## Selecting among crystals that contain gallium by formation energy

The aim here is to find which of 12 crystals that contain gallium has a formation energy of -0.220 eV/atom within 0.050 eV/atom, calculating the formation energy with PBE in Quantum ESPRESSO 7.5 for one candidate at a time. Known from earlier work, the volume per atom of each candidate appears in the table below.

```
candidate	volume per atom (Å³)
AlGaAsN (Pc)	17.936
Ga3As2N (Imm2)	19.080
Ga4Sb3As (P-43m)	28.402
GaPO4 (I-4)	15.532
Sr6AlGaN6 (P-6)	19.493
BaAlGaTe4 (I222)	36.303
GaInBi2 (P3m1)	36.712
Ga3Sb2P5 (R3m)	22.374
Al5GaAs3P3 (Pmm2)	22.186
GaAl3N4 (Pm)	10.941
GaInSb2 (P4/mmm)	26.108
AlGaIn2P4 (Pmm2)	23.513
```

Since earlier results for crystals that contain gallium mostly pair a larger volume per atom with a higher formation energy, candidates were chosen with this in mind.

The search begins with Al5GaAs3P3, which gives a formation energy of -0.523 eV/atom.

As the result falls short of the target, Ga4Sb3As, with a larger volume per atom of 28.402 Å³, is calculated next and gives -0.192 eV/atom.

That matches -0.220 eV/atom within the tolerance, so this crystal is the one being looked for.